This entry records a search among 12 crystals of space group P4/mmm for one with a shear modulus of 40 GPa, to within 5 GPa. Candidates are calculated one after another using MACE-MPA-0 in MACE 0.3.16.

The table below lists the mean nearest-neighbour distance of the candidates, taken from previous calculations.

| candidate | mean nearest-neighbour distance (Å) |
|---|---|
| La2YAl3O9 | 2.04 |
| NbCo6Mo | 2.55 |
| LaNdS2 | 2.91 |
| TaCrC2 | 2.15 |
| Al2CuAg | 2.66 |
| Pt2SeO | 2.47 |
| NbVC2 | 2.17 |
| Ti2AlGa | 2.81 |
| Co4Ni4CN | 1.99 |
| Zn2Fe6BN | 2.04 |
| GaInSb2 | 2.98 |
| Mn2ZnFeC | 2.07 |

For crystals of space group P4/mmm, previous results indicate that the shear modulus is mostly lower when the mean nearest-neighbour distance is larger. This is used to order the candidates.

1. For NbVC2, the first candidate, the calculation gave 176 GPa.
2. The value lies above the target. The next calculation was for GaInSb2, which has a larger mean nearest-neighbour distance (2.98 Å), and the result was 18 GPa.
3. The straight line through the two latest results met the target at a mean nearest-neighbour distance of about 2.87 Å, and LaNdS2, at 2.91 Å, was the nearest candidate left. It gave 39 GPa.

LaNdS2 gives 39 GPa, which satisfies the target of 40 GPa. This concludes the search, which required three runs.